**Biaxial strain in the (0001) plane as a means of setting the mean nearest-neighbour distance of HfS2 (CdI2 type)**

This entry records the search for the biaxial strain in the (0001) plane at which the mean nearest-neighbour distance of HfS2 (CdI2 type) reaches 2.512 Å, within 0.001 Å. Each run is an LDA calculation performed in GPAW 26.7.0. Calculations are available only at the following settings: -1.5, -1, -0.5 and 0 %.

The search begins at -0.5 %, where the result is 2.508 Å.

So far the result is too low. It is known that stretching a crystal usually moves its atoms apart. The search therefore moves to 0 %, which yields 2.512 Å. With this result inside the tolerance, the search is complete after two runs.